The question is at which pressure the c-axis product of resistivity and mean free path of Ti (hcp) reaches 9.396 ×10⁻¹⁶ Ω m², within 0.020 ×10⁻¹⁶ Ω m². Calculations with PBEsol in the unnamed plane-wave code answer it. Runs are available only at 0, 1.5, 3 and 4.5 GPa.

The first run, at 0 GPa, gives 9.811 ×10⁻¹⁶ Ω m². The starting setting was the most extreme one available. Its value exceeded the target. Settings on the far side do not exist, so the search moved the other way. With 1.5 GPa, the value is 9.664 ×10⁻¹⁶ Ω m². The last two runs, joined by a straight line, point to about 4.2 GPa. The next run is at 4.5 GPa, the nearest setting. It gives 9.401 ×10⁻¹⁶ Ω m². This is within the tolerance of the target, so the search stops.